# Selecting from crystals of space group Cm by volume per atom

Using MACE-MPA-0 in MACE, we calculate the volume per atom of 13 crystals of space group Cm one at a time until one reaches 13.5 Å³, within 0.7 Å³.

The mean atomic mass is already known for every candidate and is listed below:

| candidate | mean atomic mass (u) |
|---|---|
| Al6AsPN4 | 27 |
| CrMoCN | 43 |
| Co2NiRu2Si10 | 44 |
| CaMg5Se6 | 53 |
| MgSnS3 | 48 |
| Si8GePb3 | 77 |
| AlIn3P4 | 62 |
| Ni3Sn3Bi | 106 |
| Bi2Sb2Te4SeS | 128 |
| Zn3BeO4 | 34 |
| AlInO3 | 38 |
| GaAl3N4 | 26 |
| SnSeO | 71 |

Among crystals of space group Cm, a higher mean atomic mass has mostly gone together with a larger volume per atom in earlier results. This trend, which we apply only within crystals of space group Cm, guides our choice.

For the first candidate, Bi2Sb2Te4SeS, the calculation gives 33.5 Å³. Since the result is above the target, we turn to a crystal with a lower mean atomic mass, namely MgSnS3 (48 u). It gives 22.7 Å³. The result is too high, so we pick GaAl3N4, which has a lower mean atomic mass of 26 u. Its calculation gives 10.9 Å³. A straight line through the last two results puts the target at a mean atomic mass of about 31 u. Of the candidates left, Zn3BeO4 comes nearest with 34 u, and it gives 10.9 Å³. The result is too low, so we pick Co2NiRu2Si10, which has a higher mean atomic mass of 44 u. Its calculation gives 13.8 Å³. This crystal satisfies the target of 13.5 Å³, which ends the search.